Which of 11 selenium-doped crystals has a substitution energy of -0.976 eV, to within 0.200 eV? Calculations with PBEsol in the unnamed plane-wave code, one candidate at a time, answer this. The table below lists the change in volume per atom for each candidate, taken from earlier calculations.

```
candidate	crystal structure	defect	change in volume (%)
BaRuO3	R-3m	Se-doped, cell of 30 atoms	5.811
Cu2ZnSnS4	I-42m	Se-doped, cell of 32 atoms	2.047
ZnS	zinc blende	Se-doped, cell of 32 atoms	0.962
AgInTe2	I-42d	Se-doped, cell of 32 atoms	-1.163
In7Sb2As5	C2/m	Se-doped, cell of 28 atoms	-1.033
TiS2	Fd-3m	Se-doped, cell of 48 atoms	0.433
Zn2PN3	Cmc2_1	Se-doped, cell of 36 atoms	4.661
Ge	P4_32_12	Se-doped, cell of 48 atoms	0.630
Cs2PtIBr3	Amm2	Se-doped, cell of 28 atoms	-0.415
In2FeS4	spinel	Se-doped, cell of 28 atoms	0.959
Zr2CN	R-3m	Se-doped, cell of 28 atoms	4.403
```

Among selenium-doped crystals, a larger change in volume per atom has mostly gone with a higher substitution energy in earlier results. We use this to choose the next candidate.

Starting with Se-doped Zn2PN3, the result is 3.924 eV. Since the value is too high, a crystal with a smaller change in volume per atom comes next. That is Se-doped In7Sb2As5, at -1.033 %, and it yields -1.225 eV. From a straight line through the last two results, the change in volume per atom we want is about -0.758 %. The nearest remaining candidate is Se-doped Cs2PtIBr3 (-0.415 %), giving 1.608 eV. The results gathered so far, together with the search rule, narrow the change in volume per atom of the wanted crystal to between -1.033 % and -0.415 %. As there are no untried candidates in that range, the search ends here. The closest we got was Se-doped In7Sb2As5's value of -1.225 eV.